# Matching a set Debye temperature among crystals that contain mercury

This search goes through 11 crystals that contain mercury, one at a time, until one shows a Debye temperature of 246 K within 4 K. Method: PBE in SIESTA 5.4.2. Candidates with their known mean atomic mass:

| candidate | structure | mean atomic mass (u) |
|---|---|---|
| Cd3HgSeS3 | P3m1 | 89.12 |
| HgZnTe2 | P-4m2 | 130.29 |
| ZrCu2Hg | Heusler | 104.73 |
| HgCdTe2 | P-4m2 | 142.05 |
| Ga2HgSe4 | I-4 | 93.70 |
| Ga2HgS4 | I-4 | 66.90 |
| HgZnTe2 | R3m | 130.29 |
| Ga2HgTe4 | I-4 | 121.49 |
| Cd3HgS4 | P-43m | 83.26 |
| HgSb4 | P2_1/c | 137.53 |
| HgTe | wurtzite | 164.09 |

For crystals that contain mercury, earlier calculations found a lower Debye temperature mostly where the mean atomic mass is higher. The next candidate is picked on that basis.

First candidate: HgZnTe2 (P-4m2), with a Debye temperature of 185 K.

To raise the result, the next crystal has a lower mean atomic mass: Ga2HgSe4, at 93.70 u. Its calculation gives 190 K.

That is below the target, so the next candidate should have a lower mean atomic mass: Ga2HgS4, whose mean atomic mass is 66.90 u. It gives 245 K.

Close enough to 246 K, so this crystal is the one looked for.